The question was what strain along [11-20] under uniaxial stress brings the volume per atom of Se (P3_221) to 24.243 Å³, give or take 0.010 Å³. I searched for the answer with PBE+D3(BJ) in VASP 6.6.1. Any run I do has to be at one of -2.25, -1.5, -0.75 and 0 %, as no other settings are possible.

Starting at 0 %, I got a value of 24.443 Å³. The value so far was too high. Since stretching a crystal usually gives it more volume, I knew which side to go to, and the next run at -1.5 % gave 24.246 Å³. That falls within the tolerance, so I did not need further runs. It took two runs in all.